We want to know at which share of Sn replaced by Ge the formation energy of HfSn3O8 (C2/m) comes to -2.4337 eV/atom, allowing a deviation of 0.0020 eV/atom. Calculations with LDA in GPAW give the answer. The runs can only be made at the following settings: 0, 33.3, 66.7 and 100 %.

The search begins with a run at 100 %, which gives -2.4252 eV/atom. The first run was made at an extreme setting, and the result was above the target. This leaves settings on one side only. We therefore try 66.7 % next and obtain -2.4324 eV/atom. This is within the tolerance. The search ends at 66.7 %, with a value of -2.4324 eV/atom.